# Which of the crystals that contain arsenic comes closest to the target Young's modulus

Using PET-OMat-S+D3(BJ) in UPET, we searched among 11 crystals that contain arsenic for one whose Young's modulus is 96.4 GPa, allowing a deviation of 2.0 GPa, and calculated the candidates one by one.

The formation energy of each candidate is known from earlier calculations and is listed in the table below.

```
candidate,structure,formation energy (eV/atom)
In4BSb3As2,Cm,0.073
Al3In2AsP4,R3m,-0.375
Sb4As4Te6Se5S,P-1,-0.127
Ga3In2AsP4,Imm2,-0.277
Al2AsP,Pmn2_1,-0.491
AlIn3SbAsP2,Pm,-0.148
B4AsP3,R3m,-0.334
AlGaInSb2As,Pm,-0.095
AlGa2BAs4,Pm,-0.130
Cd2GeSnAsP3,P1,-0.062
AlGa2In3As6,P3m1,-0.215
```

Since earlier work on crystals that contain arsenic found that a higher formation energy usually accompanies a lower Young's modulus, the candidates were chosen with this in mind.

The search opened with In4BSb3As2, which gave 65.3 GPa. Since the value lay below the target, the next candidate was Cd2GeSnAsP3, which has a lower formation energy of -0.062 eV/atom, and its calculation returned 78.2 GPa. A straight line through the last two results puts the target at a formation energy of about -0.252 eV/atom. Of the remaining candidates, Ga3In2AsP4 comes nearest with -0.277 eV/atom, and it gave 96.1 GPa. This is the crystal that was sought, so the search ended here after three runs.